A screen of crystals of space group Pm by band gap

The aim is to find, among 12 crystals of space group Pm, a crystal with a band gap of 1.33 eV within 0.08 eV. Candidates are calculated one after another with r2SCAN in GPAW. Below, the formation energy of each candidate is given as found in earlier calculations.

| candidate | formation energy (eV/atom) |
|---|---|
| NbV3O10 | -2.48 |
| Ge5Sn3 | 0.10 |
| Mg3Zn5Te8 | -0.74 |
| Mg3ZnCd2O6 | -2.04 |
| ZrTi6PtSi8 | -0.71 |
| AlIn3AsN3 | -0.30 |
| Ti3NiSi4 | -0.54 |
| Mg2BeCd2HgSe6 | -0.90 |
| Al5In3Sb3As2P3 | -0.40 |
| K2GeSnCl6 | -1.54 |
| ZrTa3Si3Ge | -0.47 |
| AlGa2As3 | -0.51 |

Earlier results indicate that, for crystals of space group Pm, the band gap is mostly smaller where the formation energy is higher. The choice of candidates follows this pattern.

First in line is NbV3O10, with a calculated value of 1.55 eV. This is too high, so a crystal with a higher formation energy is tried next: Mg3ZnCd2O6, whose formation energy is -2.04 eV/atom. It gives 1.37 eV. With this result, the search has found its crystal after two runs.